For LiC (Immm), the biaxial strain in the (001) plane is varied until the minimum direct gap lies within 0.020 eV of 5.831 eV. The minimum direct gap at each setting is calculated with GLLB-SC in GPAW. All calculations used structures relaxed beforehand with PBE. Runs are available only at -2, -1, 0 and +2 %.

Run 1 at 0 %: 5.966 eV. Since the result lies above the target and the direction of change is not yet known, a second run follows at -2 %: 5.725 eV. The last two results, joined by a straight line, point to about -1.1 %. We run the nearest available setting, -1 %, and obtain 5.840 eV. This is within the tolerance, and the search ends.